# Searching crystals of three elements for a target Young's modulus

The aim is a Young's modulus of 169.6 GPa, within 5.0 GPa, among 10 crystals of three elements. Each candidate gets its own PBEsol calculation in VASP.

The table below collects the volume per atom of each candidate, known from previous calculations.

| candidate | structure | volume per atom (Å³) |
|---|---|---|
| Mg3Te2Se | Imm2 | 30.78 |
| Al2PN | Pmc2_1 | 14.72 |
| Sc3TiRu4 | Im-3m | 15.39 |
| Zr3GeO8 | P-43m | 10.73 |
| Mg8Si3Pb | Pm-3m | 22.33 |
| KNiF3 | cubic perovskite | 12.80 |
| LiHgC12 | P6/mmm | 11.99 |
| CuAgSn2 | P-3m1 | 20.33 |
| Ga4As3P | Amm2 | 21.99 |
| Y3InAg2 | P-3m1 | 23.83 |

Among crystals of three elements, a larger volume per atom has mostly gone with a lower Young's modulus in earlier results, so the choice is made with that in mind.

First candidate: Al2PN, with a Young's modulus of 164.1 GPa.

Too low. Next is KNiF3, which has a smaller volume per atom (12.80 Å³), giving 108.4 GPa.

KNiF3 moves the value away from the target, contrary to the rule of thumb. The volume per atom alone does not decide the outcome, so the search continues. With the value too low, Zr3GeO8 comes next for its smaller volume per atom of 10.73 Å³, and it gives 256.2 GPa.

The linear estimate from the last two results is a volume per atom of about 11.94 Å³. Of the crystals left, LiHgC12, at 11.99 Å³, is nearest, and it gives 168.5 GPa.

This is the crystal we were looking for, so the search stops here.